## VMoS4 (P-6m2): search over strain along [1-100] under uniaxial stress for a target mean nearest-neighbour distance

Using rev-vdW-DF2 in VASP, I vary the strain along [1-100] under uniaxial stress until the mean nearest-neighbour distance of VMoS4 (P-6m2) is 2.3717 Å to within 0.0008 Å. I can only run the calculations at -2, -1, 0, +1 and +2 %.

The first run, at 0 %, gives 2.3795 Å. So far the result is too high. I know that stretching a crystal usually moves its atoms apart, so the next setting to try was -1 %. It gave 2.3712 Å.

That matches 2.3717 Å within tolerance. Done. Between the runs, an interpolation puts exactly 2.3717 Å at about -0.94 %.